**A target minimum direct gap among crystals that contain aluminium**

Target: a minimum direct gap of 0.90 eV, within 0.10 eV. Candidates: 12 crystals that contain aluminium. Each is calculated in turn with PBE+D2, using Quantum ESPRESSO. Relaxation of the structures was done first, with PBEsol.

The table lists the known mean atomic mass of each candidate.

```
candidate,mean atomic mass (u)
AlAs (wurtzite),50.95
AlIn3O6 (R3),46.74
Al2GaInS6 (P-3m1),43.09
Al2GaInO6 (P-3m1),33.45
AlGa2As2P (I-4m2),57.87
AlN (wurtzite),20.49
ScAl3N4 (P-43m),22.74
AlInSbP (Pmm2),73.63
InAlN2 (Pmn2_1),42.45
ScAlInN3 (C2/m),38.13
Sc5AlN6 (P31m),27.98
GaAlN2 (R3m),31.18
```

For crystals that contain aluminium, a higher mean atomic mass has mostly gone with a smaller minimum direct gap in earlier results, and the choice follows this.

Starting with ScAlInN3, the calculation gives 2.11 eV.

The result is above the target. A higher mean atomic mass is needed, so AlAs (50.95 u) comes next and gives 1.76 eV.

Since the value is too high, the next candidate has a higher mean atomic mass: AlGa2As2P, with 57.87 u. Result: 1.34 eV.

To lower the result, the next crystal has a higher mean atomic mass: AlInSbP, 73.63 u, giving 0.31 eV.

After four runs, the search ends without a match. The results so far and the rule that guided the search put the wanted mean atomic mass between 57.87 u and 73.63 u, but no untried candidate falls in that range. The closest result was that of AlGa2As2P, at 1.34 eV.